**Setting the density of LaIr3SiGe (P6/mmm) by varying the biaxial strain in the (0001) plane**

The density of LaIr3SiGe (P6/mmm) depends on the biaxial strain in the (0001) plane. Runs with PET-OMat-S in UPET are used to find where it comes to 13.40 g/cm³, within 0.04 g/cm³. Runs can only be done at -4.5, -3, -1.5 and 0 %. Nothing in between is available.

The first run, at 0 %, gives 12.88 g/cm³.

We know that stretching a crystal usually lowers its density. With the value so far too low, the next setting to try is -1.5 %. It gives 13.14 g/cm³.

The linear estimate from the last two runs puts the target near -3.0 %. We run at -3 %, the closest setting, and obtain 13.41 g/cm³.

That is close enough to the target of 13.40 g/cm³, so the search stops here after three runs.

The following table summarizes every run so far, in chronological order.

| strain (%) | density (g/cm³) |
|---|---|
| 0 | 12.88 |
| -1.5 | 13.14 |
| -3 | 13.41 |